### Target volume per atom among crystals of three elements

Goal: a volume per atom of 34.3 Å³, within 0.7 Å³, among 14 crystals of three elements. One candidate per run, calculated with PBE in the unnamed code.

The mean atomic mass is available for all candidates beforehand:

| candidate | mean atomic mass (u) |
|---|---|
| CaLiF3 (cubic perovskite) | 20.80 |
| HfMoO5 (I4mm) | 50.63 |
| ZnIn2Se4 (I-4) | 87.27 |
| Fe7NiB4 (Amm2) | 41.07 |
| Cr2CdS4 (spinel) | 49.23 |
| SbAs6P5 (Cm) | 60.51 |
| Si2Sn3Pb3 (P3m1) | 129.24 |
| ZrTi3O8 (Cm) | 30.23 |
| TaNbAl4 (P2) | 63.63 |
| MgGeO3 (C2/m) | 28.99 |
| TiWSi2 (Pmc2_1) | 71.97 |
| ZrW2N3 (P3m1) | 83.49 |
| MnNi6S8 (Fm-3m) | 44.24 |
| SiGe3O8 (P3) | 31.16 |

Within crystals of three elements, candidates with a higher mean atomic mass have mostly shown a larger volume per atom in earlier results, which directs the selection. The search starts with TiWSi2, whose volume per atom comes out as 14.5 Å³. The result lies below the target, so the search moves to a higher mean atomic mass. Si2Sn3Pb3, at 129.24 u, gives 34.6 Å³. The target is met by Si2Sn3Pb3 with 34.6 Å³, after two runs.